Matching a wanted entropy at 298 K within a set of crystals of two elements

We search 12 crystals of two elements for an entropy at 298 K of 23 J/(K·mol of atoms), within 1 J/(K·mol of atoms), running PET-OMAD-S in UPET 0.3.1 for one candidate at a time. For each candidate, the volume per atom from earlier calculations is listed here.

```
candidate   structure  volume per atom (Å³)
Sr3Ca      Cu3Au type                  48.8
PtRh           P4/mmm                  14.2
GeO2         P4_12_12                  14.8
Al2O3          Cmc2_1                  13.3
Pd3Ru      Cu3Au type                  14.2
Si7Sn           P-4m2                  21.6
ScAl        CsCl type                  18.7
AgRh3      Cu3Au type                  14.2
YGa              Cmcm                  23.1
InAu2          I4/mmm                  18.7
CdCl2            Pnnm                  24.4
Si5C            I-4m2                  16.3
```

Earlier results for crystals of two elements point to a trend. A larger volume per atom mostly comes with a higher entropy at 298 K, so we pick candidates accordingly. For Sr3Ca, the first crystal calculated, the entropy at 298 K is 51 J/(K·mol of atoms). The last value is too high. A smaller volume per atom points to CdCl2, at 24.4 Å³, which gives 40 J/(K·mol of atoms). The value is above the target. A smaller volume per atom is therefore sought, and Al2O3 (13.3 Å³) is calculated next, giving 14 J/(K·mol of atoms). A straight line through the last two results puts the target at a volume per atom of about 17.1 Å³. Of the remaining candidates, Si5C comes closest, with 16.3 Å³, and gives 18 J/(K·mol of atoms). Because the result is too low, Si7Sn is calculated next. Its volume per atom of 21.6 Å³ is larger, and it yields 23 J/(K·mol of atoms). The result is close enough to 23 J/(K·mol of atoms), so we have found the crystal we were after.